## Screening crystals of space group Cm that contain phosphorus for a target shear modulus

Calculations with PET-OMAD-S in UPET 0.3.1, one candidate at a time, look for a shear modulus of 19.44 GPa within 3.00 GPa among 13 crystals of space group Cm that contain phosphorus.

The mean nearest-neighbour distance of the candidates, from earlier calculations:

| candidate | mean nearest-neighbour distance (Å) |
|---|---|
| Al6AsP5 | 2.374 |
| Ga4InAs2P3 | 2.393 |
| In4SbAs2P | 2.616 |
| Ga6AsP5 | 2.359 |
| B6AsP5 | 1.959 |
| In4Sb3P | 2.690 |
| In5As2P3 | 2.563 |
| Al5As3P2 | 2.396 |
| In6AsP5 | 2.551 |
| In6SbP5 | 2.565 |
| AlGaIn4P6 | 2.460 |
| Al6Sb3AsP2 | 2.461 |
| TaNbMo4P6 | 2.450 |

In earlier results for crystals of space group Cm that contain phosphorus, mean nearest-neighbour distances and shear moduli mostly move in opposite directions: a larger mean nearest-neighbour distance usually means a lower shear modulus. This guides the choice.

Starting with TaNbMo4P6: shear modulus 109.30 GPa. Above the target, so a larger mean nearest-neighbour distance is tried next. In4Sb3P, at 2.690 Å, gives 19.40 GPa. Match found after two runs: this crystal meets 19.44 GPa within tolerance.